## Selection of a crystal with a target Young's modulus from crystals of space group Pmn2_1

Among 10 crystals of space group Pmn2_1, the one with a Young's modulus of 109.64 GPa, within 7.00 GPa, is sought. The Young's modulus is calculated with PBEsol in GPAW for one candidate at a time. Below, each candidate is listed with its formation energy from earlier calculations.

```
candidate  formation energy (eV/atom)
AlCuTe2                       -0.2384
RuSbAs                        -0.3175
MgZnO2                        -2.0608
FeTeS                         -0.4161
FeTeSe                        -0.3493
AlInSe2                       -0.5417
Al2AsP                        -0.5002
K2Na2AsCl                     -0.8303
AlInS2                        -0.6980
GaInSeS                       -0.5100
```

The choice of candidates is guided by earlier results for crystals of space group Pmn2_1, in which a higher formation energy mostly goes with a higher Young's modulus. The first candidate is AlInSe2, for which a Young's modulus of 53.13 GPa is obtained. The last result falls short of the target. A candidate with a higher formation energy is therefore calculated: RuSbAs (-0.3175 eV/atom), which yields 234.84 GPa. From the last two results, a linear estimate points to a formation energy of roughly -0.4720 eV/atom. Among those left, Al2AsP is closest with -0.5002 eV/atom. It returns 108.08 GPa. This is within the tolerance around the target of 109.64 GPa, so this crystal is the one sought. The search is ended after three runs.